## Screening crystals of space group P2_1/c for a target band gap

Using PBE in CP2K, we look for a crystal with a band gap of 2.31 eV, within 0.10 eV, among 11 crystals of space group P2_1/c. The candidates are calculated one by one. We start from the formation energy of each candidate, which earlier calculations provide. The values are collected below.

| candidate | formation energy (eV/atom) |
|---|---|
| TiSnO4 | −2.05 |
| Y2ZrCdO6 | −2.91 |
| WO2 | −1.63 |
| WS3 | −0.37 |
| HfGeO4 | −2.48 |
| RuSb4 | 0.04 |
| ZnP2 | −0.29 |
| YTaO4 | −3.27 |
| IrP2 | −0.74 |
| Ca2VInO6 | −2.33 |
| CaLa2SnO6 | −2.74 |

Among crystals of space group P2_1/c, earlier results show the band gap mostly falling as the formation energy rises: a higher formation energy usually means a smaller band gap. This guides the search.

The first candidate is YTaO4, and its band gap comes out as 2.81 eV. The result is above the target. We therefore pick a crystal with a higher formation energy, CaLa2SnO6 (−2.74 eV/atom), and get 3.75 eV. Unexpectedly, CaLa2SnO6 lands further from the target than before. The formation energy alone does not decide the result. We keep searching. We need a lower result, which points to a higher formation energy. IrP2, with −0.74 eV/atom, gives 0.74 eV. The last two results, joined by a straight line, point to a formation energy of about −1.78 eV/atom. Among those left, WO2 is closest at −1.63 eV/atom. It gives 0.00 eV. The result for WO2 is further off, although the rule of thumb said otherwise. This shows that the formation energy does not tell the whole story. We go on. We need a higher result, which points to a lower formation energy. HfGeO4, with −2.48 eV/atom, gives 2.30 eV. That is close enough to the target of 2.31 eV, so the search ends with this crystal after five runs.